Finding the pressure that gives SrRuO3 (Cmcm) a target mean nearest-neighbour distance

For SrRuO3 (Cmcm) we ask which pressure gives a mean nearest-neighbour distance of 2.04 Å within 0.01 Å. The answer comes from a series of PET-OMAD-S calculations carried out in UPET. Our choice is restricted to 0, 5, 10 and 20 GPa, because these are the only settings at which a run can be done.

Our first calculation is at 0 GPa. It gives 2.09 Å.

So far the result is too high. We know that pressure usually brings the atoms closer together, and this tells us which side to move to. The next setting is 5 GPa, and it gives 2.07 Å.

Drawing a straight line through the last two points, we expect the target at about 12.5 GPa. At 10 GPa, the nearest setting we can use, the result is 2.06 Å.

The linear estimate from the two latest results is about 20.0 GPa. The closest setting to that is 20 GPa, which gives 2.04 Å.

This is close enough to 2.04 Å, so the search is complete after four runs.